### Strain along [001] under uniaxial stress as a means of setting the minimum direct gap of AlBAs2 (I2_12_12_1)

The question taken up next concerns AlBAs2 (I2_12_12_1): which strain along [001] under uniaxial stress gives it a minimum direct gap of 0.51 eV, to within 0.02 eV? It is settled by calculations with PBEsol+D3(BJ) in GPAW. Before these calculations, all structures were relaxed with r2SCAN. Calculations are available at -3, -2, -1 and 0 % and at no other settings.

Starting at −2 % gives a value of 0.62 eV. Because one result cannot indicate the direction, and this one lies above the target, a second point at −1 % is calculated. It comes out at 0.73 eV. According to a straight line through the two most recent results, the target lies at about −3.0 %. Since the nearest setting available is −3 %, the next run is made there and gives 0.51 eV. The target of 0.51 eV is thereby met within the tolerance, after three runs in all.